Search over 14 crystals of space group R-3 for a volume per atom of 15.332 Å³ within 0.700 Å³. Method: r2SCAN in VASP, one candidate per run. The table gives the known mean atomic mass for every candidate.

```
candidate,mean atomic mass (u)
La2CdNiO6,54
La3Ir2,160
YSc2AlO6,30
TaPb2BiO6,90
RbSn2As3O12,41
AlGa3O6,33
La3Rh2,125
La3Co2,107
Ta3RuO8,64
AlInS3,48
CaPbC2O6,37
Mn3TeO6,39
BaTiB2O6,30
Al6MoO12,24
```

Among crystals of space group R-3, a higher mean atomic mass has mostly gone with a larger volume per atom in earlier results, and the choice follows this.

The first run, for YSc2AlO6, gives 11.788 Å³. Too low, hence La2CdNiO6, with mean atomic mass 54 u, which is higher. It gives 12.673 Å³. A straight line through the last two results puts the target at a mean atomic mass of about 126 u. Nearest among those left is La3Rh2 (125 u), which gives 26.471 Å³. The last two results, joined by a straight line, point to a mean atomic mass near 68 u. Ta3RuO8, at 64 u, comes nearest and gives 10.548 Å³. By a straight line through the last two results, the target lies at a mean atomic mass of about 82 u, so TaPb2BiO6 (90 u) is next: 15.116 Å³. This matches 15.332 Å³ within the tolerance, so this crystal is the one looked for.